At what biaxial strain in the (0001) plane does the volume per atom of Bi4Te3S3 (R3m) come to 29.79 Å³, within a tolerance of 0.06 Å³? Calculations with PET-OMat-S+D3(BJ) in UPET are used to find out. For this question the available runs cover -3, -1.5, 0, +1.5 and +3 % only.

At 0 %, the starting point, the calculation yields 29.28 Å³.

Given that stretching a crystal usually gives it more volume, a result that is too low calls for a move toward +3 %. The run there gives 29.82 Å³.

The value is close enough to the target of 29.79 Å³, which ends the search after two runs.

By interpolation, a setting of about +2.83 % would give exactly 29.79 Å³.